The target is an electronic permittivity of 3.654 ± 0.006 for LiAsO3 (R-3). The biaxial strain in the (0001) plane is varied, and each setting is evaluated with PBEsol in VASP. No settings other than -1.6, -0.8, 0, +0.8 and +1.6 % are accessible in the calculations.

Starting at 0 % gave 3.617. A value below the target was obtained, and one run alone gives no direction, so +1.6 % was tried next, with the result 3.688.

Joining the last two results by a straight line puts the target at roughly +0.83 %. At +0.8 %, the nearest available setting, the result was 3.650. This is within the tolerance of the target, and the search was ended after three runs.